Task: find the biaxial strain in the (001) plane at which the density of Rb2MgZnF6 (P4/mmm) reaches 4.481 g/cm³, within 0.006 g/cm³. Calculations with PBEsol in VASP 6.6.1. Runs are available only at -0.75, 0, +0.75 and +1.5 %.

At 0 %: 4.566 g/cm³. The result is too high, and stretching a crystal usually lowers its density. That points to +0.75 %, which was run next and gives 4.525 g/cm³. From a linear fit to the last two runs, target near +1.55 %. Closest setting +1.5 % gives 4.483 g/cm³. This is within the tolerance around the target of 4.481 g/cm³, so the search ends here after three runs.